Which biaxial strain in the (0001) plane brings the mean nearest-neighbour distance of SrAlSiH (P3m1) to 2.1011 Å, within 0.0010 Å? Calculations with PBEsol in GPAW can answer this. No settings other than -2.25, -1.5, -0.75 and 0 % can be used for the runs.

At 0 %, the calculation gives 2.1173 Å. At this point the result is too high. It is known that stretching a crystal usually moves its atoms apart, so the search moves to −1.5 %. This gives 2.1006 Å. This meets the target within the tolerance. The search is complete after two runs.